## Which of the crystals of two elements has the required bulk modulus?

The task is to find, among 11 crystals of two elements, a crystal whose bulk modulus is 64.8 GPa within 6.0 GPa. Each candidate is calculated in turn with optB88-vdW, using SIESTA 5.4.2.

The following table lists the formation energy of the candidates, as found in earlier calculations.

| candidate | structure | formation energy (eV/atom) |
|---|---|---|
| Al3Co | Cu3Au type | -0.20 |
| GaN | zinc blende | -0.75 |
| LaAg | CsCl type | -0.28 |
| CdS | rock salt | -0.75 |
| NaCu2 | cubic Laves | 0.04 |
| IrO2 | I4_1/amd | -0.82 |
| Al3Rh | Cu3Au type | -0.48 |
| HfO2 | P4_2/nmc | -3.85 |
| LaCd | CsCl type | -0.34 |
| MoP | WC type | -0.62 |
| Cu2O | Pn-3m | -0.49 |

We are guided by earlier results for crystals of two elements: within this group, a higher formation energy mostly goes with a lower bulk modulus.

The search opens with Al3Co, which gives 126.0 GPa.

That is too high, so we turn to a crystal with a higher formation energy: NaCu2, whose formation energy is 0.04 eV/atom. It gives 67.8 GPa.

This crystal is therefore the one we wanted, found after two runs.